At which pressure does the minimum direct gap of GaInP2 (P3m1) reach 0.633 eV, within 0.004 eV? PBEsol calculations in VASP 6.6.1 answer this. Only the settings 0, 0.5, 1 and 1.5 GPa can be computed.

Run one, at 0 GPa: 0.607 eV.

The opening run, at an extreme setting, gave too low a value. That leaves settings on a single side. Next is 0.5 GPa, with a result of 0.636 eV.

That result meets the target of 0.633 eV within the tolerance. The search stops after two runs.